The question addressed is which of 12 crystals of space group Fm-3m that contain molybdenum has a Young's modulus of 100.1 GPa, within 9.0 GPa. The Young's modulus is calculated one candidate at a time with PET-OMat-S in UPET.

The formation energy of each candidate, as known from earlier calculations, is listed in the following table.

| candidate | formation energy (eV/atom) |
|---|---|
| NbMo3 | -0.0727 |
| TiMo3 | -0.1103 |
| CrMoS6 | 0.1271 |
| Mo3Te | 0.4769 |
| Ti3Mo | 0.0010 |
| Ga7Mo | 0.0966 |
| Zn6Mo | -0.0470 |
| Cd6Mo | 0.1308 |
| Li7Mo | 0.3698 |
| Au7Mo | 0.2229 |
| VMo3 | -0.0948 |
| Hg6Mo | 0.2644 |

Among crystals of space group Fm-3m that contain molybdenum, a higher formation energy has mostly been found together with a lower Young's modulus in earlier results. The choice of the next candidate is guided by this.

A first calculation was made for VMo3, giving 245.1 GPa. Since the result was too high, Au7Mo was chosen next for its higher formation energy of 0.2229 eV/atom. A value of 43.6 GPa was obtained. Drawing a straight line through the last two results gives a formation energy of about 0.1338 eV/atom for the target. Among those left, Cd6Mo (0.1308 eV/atom) is nearest, and it yielded 100.3 GPa. This is the crystal that was looked for, and no further candidates are examined. In total, three runs were required.